Here we look for the strain along [0001] under uniaxial stress at which the density of TaMo3S8 (P-6m2) equals 5.526 g/cm³, within 0.010 g/cm³, based on PBE+D3(BJ) calculations in the unnamed code. Runs are available only at the following settings: 0, +1.5, +3 and +4.5 %.

The first run, at 0 %, gives 5.680 g/cm³. Going to +3 % is the natural next step, because the value is too high and stretching a crystal usually lowers its density. The run at +3 % gives 5.523 g/cm³. This is close enough to 5.526 g/cm³, so no further runs are needed. An interpolation between the runs puts the point of exactly 5.526 g/cm³ at about +2.94 %.